## Crystals of two elements: selection by density

Task: find which of 11 crystals of two elements has a density of 9.740 g/cm³, within 0.300 g/cm³. The density is calculated for one candidate at a time with PET-OMAD-S in UPET 0.3.1.

The table below gives the mean atomic mass of every candidate, known in advance.

```json
[
  {"candidate": "PtRu", "structure": "P4/mmm", "mean atomic mass (u)": 148.07},
  {"candidate": "Zn4C3", "structure": "R-3m", "mean atomic mass (u)": 42.51},
  {"candidate": "Sn3N4", "structure": "I-43d", "mean atomic mass (u)": 58.88},
  {"candidate": "In2O3", "structure": "Pbcn", "mean atomic mass (u)": 55.53},
  {"candidate": "MgC2", "structure": "P4_2/mnm", "mean atomic mass (u)": 16.11},
  {"candidate": "PbTe", "structure": "P6_3/mmc", "mean atomic mass (u)": 167.40},
  {"candidate": "MgAl", "structure": "P4/mmm", "mean atomic mass (u)": 25.64},
  {"candidate": "VPd", "structure": "P4/mmm", "mean atomic mass (u)": 78.68},
  {"candidate": "Mg2Sb", "structure": "I4/mmm", "mean atomic mass (u)": 56.79},
  {"candidate": "SrCl2", "structure": "Pnnm", "mean atomic mass (u)": 52.84},
  {"candidate": "ZnCu", "structure": "P4mm", "mean atomic mass (u)": 64.46}
]
```

Earlier results for crystals of two elements show that those with a higher mean atomic mass mostly have a higher density. This guides the choice of candidates.

First candidate: ZnCu. Calculated density: 8.647 g/cm³. Since the result is below target, VPd is chosen for its higher mean atomic mass of 78.68 u. It gives 9.609 g/cm³. This crystal meets the target, and no further candidates need to be checked.